The question in this section is which of 8 crystals that contain iridium has a density of 10.6 g/cm³, to within 0.4 g/cm³. The density was calculated one candidate at a time with PBE in SIESTA 5.4.2.

The mean atomic mass was already available for all the candidates and is listed below.

| candidate | mean atomic mass (u) |
|---|---|
| NiIrSi2 (Pmn2_1) | 76.77 |
| Al8Ni5Cu2Ir (Cmmm) | 51.79 |
| IrRu (P-3m1) | 146.64 |
| NiAgIr2 (P4mm) | 137.75 |
| Co4Ni2PtIrSi8 (Cm) | 60.32 |
| Ba2LaIrO6 (R-3) | 70.18 |
| AgIr3 (Cmmm) | 171.13 |
| CsLaIrO4 (I4mm) | 75.43 |

In earlier results for crystals that contain iridium, the mean atomic mass and the density mostly rise together, with a higher mean atomic mass going with a higher density, and this guided the choice.

The search started with IrRu, giving a density of 17.2 g/cm³.

The value is above the target, so the next candidate has a lower mean atomic mass. This is NiIrSi2 (76.77 u), which gives 9.4 g/cm³.

As this is too low, a crystal with a higher mean atomic mass was needed, and NiAgIr2, at 137.75 u, gives 15.8 g/cm³.

The search therefore ended without a match. On the basis of the results so far and the rule guiding the search, the crystal being sought should have a mean atomic mass between 76.77 u and 137.75 u, yet none of the untried candidates falls within that range. The closest result was that of NiIrSi2, at 9.4 g/cm³.